The question for Si2GeN4 (Pm) is which share of Si replaced by Sn gives a volume per atom of 15.12 Å³ within 0.20 Å³. Runs with SevenNet-l3i5+D3(BJ) in SevenNet settle it. The available runs cover 0, 25, 50, 75 and 100 % and no other settings.

At 0 %, the first result is 11.07 Å³. Run one was made at the edge of the available settings. Its value was too low, which leaves settings on one side only. Setting 25 % comes next and gives 11.93 Å³.

The last step went the right way but not far enough, so we continue to 50 %. It gives 13.18 Å³. The straight line through the last two results meets the target at roughly 89 %. Running at the nearest setting, 100 %, gives 15.13 Å³. That meets the target of 15.12 Å³ within the tolerance. The search ends after four runs.

The table below lists all runs described above, in the order in which they were made.

| share replaced (%) | volume per atom (Å³) |
|---|---|
| 0 | 11.07 |
| 25 | 11.93 |
| 50 | 13.18 |
| 100 | 15.13 |